This section determines the biaxial strain in the (001) plane at which GeO2 (rutile) attains a density of 6.24 g/cm³, with a tolerance of 0.02 g/cm³. All runs use PBEsol in Quantum ESPRESSO 7.5. Runs are possible at -1.2, 0, +1.2 and +2.4 % and at no other setting.

We begin at 0 %. The result is 6.13 g/cm³.

At this stage the value is too low. Because stretching a crystal usually lowers its density, the search moves to −1.2 %. The result is 6.24 g/cm³.

This lies within the tolerance. The search ends here.